One candidate at a time, r2SCAN runs in VASP 6.6.1 look for a crystal among 11 crystals that contain copper with a mean nearest-neighbour distance of 2.651 Å, within 0.020 Å.

Each candidate's mean atomic mass is known beforehand and listed below.

| candidate | mean atomic mass (u) |
|---|---|
| In2CuAsTe2 (I-4m2) | 104 |
| TaCu (R-3m) | 122 |
| TlCuTe2 (I-42d) | 131 |
| BaCuO2 (Cmcm) | 58 |
| Cu3AgI4 (P-43m) | 101 |
| CuBiBr4 (R-3m) | 99 |
| Zr3Cu (Cu3Au type) | 84 |
| ZnNi2Cu (Heusler) | 62 |
| In3Cu4Sn (Pmm2) | 90 |
| MgCdCu4 (I-4m2) | 65 |
| In2CuAg (Pmm2) | 100 |

For crystals that contain copper, earlier results suggest that the mean nearest-neighbour distance is mostly larger where the mean atomic mass is higher, so the choice follows the mean atomic mass.

First candidate: ZnNi2Cu, with a mean nearest-neighbour distance of 2.444 Å.

The result is too low. Next comes In3Cu4Sn, whose mean atomic mass is higher (90 u). It gives 2.622 Å.

A straight line through the two latest results reaches the target at a mean atomic mass of about 95 u. Next is CuBiBr4, the closest left at 99 u, giving 2.539 Å.

Against the rule of thumb, CuBiBr4 lands further from the target. The mean atomic mass alone does not decide the result, and the search continues. To go up, the next choice is Cu3AgI4, whose mean atomic mass of 101 u is higher. It gives 2.645 Å.

This is the crystal that was wanted, and the search ends.